Among 15 crystals that contain gallium, I searched for one whose formation energy is -1.9389 eV/atom to within 0.0800 eV/atom. Each candidate was calculated separately with LDA in CP2K 2026.2.

I start from the mean nearest-neighbour distance of the candidates, which earlier calculations have already determined. The values are listed below.

```
candidate           mean nearest-neighbour distance (Å)
Ga2B3SbAs6 (P3m1)                                 2.236
GaSiGeO6 (P2)                                     1.655
Al2Ga3N5 (R3m)                                    1.902
AlGa2InAsP3 (Cm)                                  2.371
Al2Ga2Sb3P (Amm2)                                 2.494
Ga2InAs3 (Pm)                                     2.464
Ga8Te3Se3S2 (P3m1)                                2.450
Ga2PN (P-4m2)                                     2.089
GaInSe2 (P-6m2)                                   2.524
Al3Ga5As5N3 (P3m1)                                2.148
Ga2SbAs3 (P3m1)                                   2.482
Al3Ga2As2P3 (Cm)                                  2.365
ScGaIn2O6 (R3)                                    2.017
GaSe (I4/mmm)                                     2.487
Sc2Al2GaN5 (R3m)                                  1.930
```

To choose among the candidates, I rely on earlier results for crystals that contain gallium, which show that those with a larger mean nearest-neighbour distance mostly have a higher formation energy.

Starting candidate: AlGa2InAsP3, result -0.3896 eV/atom. To bring the value down, I picked Al2Ga3N5, with a smaller mean nearest-neighbour distance (1.902 Å), and got -1.1818 eV/atom. Since the value exceeds the target, I took GaSiGeO6, whose mean nearest-neighbour distance is smaller at 1.655 Å. The result was -1.9495 eV/atom. This is the crystal the search was meant to find, and no further candidates need checking.